Calculations with PET-OMat-S, carried out in UPET 0.3.1, are used to find the strain along [100] under uniaxial stress at which MnB (Pnma) has a density of 6.55 g/cm³, to within 0.01 g/cm³. At settings other than -1, 0, +1 and +2 %, no runs could be done.

A first run is made at 0 %. It gives 6.52 g/cm³. The current result is too low, and stretching a crystal usually lowers its density. This fixes the side on which the next setting is chosen. At −1 % the calculation gives 6.55 g/cm³. Since this value satisfies the tolerance, the search terminates after two runs.